Finding the share of Sc replaced by Lu that gives ScS (rock salt) the wanted mean nearest-neighbour distance

To find out which share of Sc replaced by Lu brought the mean nearest-neighbour distance of ScS (rock salt) to 2.7040 Å (within 0.0050 Å), I did a series of calculations in MACE with MACE-MPA-0. I was limited to runs at 0, 25, 50, 75 and 100 %, so no intermediate settings were tried.

The first run, at 25 %, gave 2.6315 Å. This was too low. With only one result I could not tell which way to move, so the second run was at 50 %, giving 2.6573 Å. A straight line through the last two runs reached the target at about 95 %. The nearest available setting was 100 %, which gave 2.7017 Å. That was within the tolerance of the target, so the search stopped there.